To find the biaxial strain in the (001) plane that gives InSb (zinc blende) a maximum zone-centre phonon frequency without LO shift of 174 cm⁻¹ (within 1 cm⁻¹), I ran a series of LDA calculations in VASP. Only the following settings can be run: -1.5, 0, +1.5 and +3 %.

Starting at 0 %, the calculation gives 178 cm⁻¹.
Since the result is too high and a single run cannot tell the direction, I checked -1.5 % as well. The result there is 183 cm⁻¹.
A linear estimate based on the last two runs suggests +1.2 %. The closest setting is +1.5 %, and the calculation there gives 176 cm⁻¹.
The linear estimate from the last two runs is about +2.4 %. The nearest setting I can use is +3 %, and it gives 173 cm⁻¹.
That falls within the tolerance around the target, which ends the search.

To keep track, this table collects each run mentioned above in chronological order.

| strain (%) | max. phonon at Γ, no LO shift (cm⁻¹) |
|---|---|
| 0 | 178 |
| -1.5 | 183 |
| 1.5 | 176 |
| 3 | 173 |